For BaO (rock salt), the pressure giving an elastic constant C11 of 151.0 GPa within 3.0 GPa is located with PBEsol calculations in Quantum ESPRESSO 7.5. The accessible settings are limited to 0, 1.5, 3 and 6 GPa.

A first run at 0 GPa gives 138.1 GPa. With the first run at an end of the range and its value too low, the remaining candidates all lie on one side. 1.5 GPa comes next and yields 152.4 GPa. This is within tolerance of the target, and the search ends.